Matching a wanted mean nearest-neighbour distance within crystals that contain antimony

The target is a mean nearest-neighbour distance of 2.7628 Å, within 0.0300 Å, and the candidates are 12 crystals that contain antimony. Calculations with PBE+D3(BJ) in CP2K are run for one candidate after another. The candidates are listed below together with their mean atomic mass, which does not need to be calculated.

| candidate | mean atomic mass (u) |
|---|---|
| Al3InSbAs3 (Ima2) | 67.79 |
| AlInSbAs (P3m1) | 84.62 |
| ZnAlCuSb2 (Pmmm) | 79.89 |
| Ag3Sb (P6_3/mmc) | 111.34 |
| Sb2Te2Se (R3m) | 115.54 |
| AlGaIn2Sb4 (P-4m2) | 101.67 |
| Na3SbO4 (I-43m) | 31.84 |
| Al2GaInSb2As2 (Fmm2) | 78.98 |
| Al2GaSb3 (I-4m2) | 81.49 |
| Ga2In5SbAs6 (R3m) | 91.77 |
| Sr4BiSb (Cmmm) | 113.54 |
| GaInSbN (Pmm2) | 80.08 |

Among crystals that contain antimony, a higher mean atomic mass has mostly gone with a larger mean nearest-neighbour distance in earlier results. This trend guides the choice of candidates.

1. Starting with GaInSbN, the calculated mean nearest-neighbour distance is 2.2281 Å.
2. The last result falls short of the target, so Sr4BiSb is calculated next, with a higher mean atomic mass of 113.54 u. It gives 3.3808 Å.
3. From the last two points, a straight line predicts a mean atomic mass of roughly 95.60 u. The nearest remaining crystal is Ga2In5SbAs6, with 91.77 u. It yields 2.5983 Å.
4. The last two results, joined by a straight line, meet the target at a mean atomic mass of about 96.35 u. Of the remaining crystals, AlGaIn2Sb4 (101.67 u) is closest. It gives 2.7247 Å.
5. By a straight line through the two latest results, the target lies near a mean atomic mass of 104.65 u. So next is Ag3Sb, at 111.34 u: 2.7728 Å.

This crystal is the one that was looked for, so the search ends here.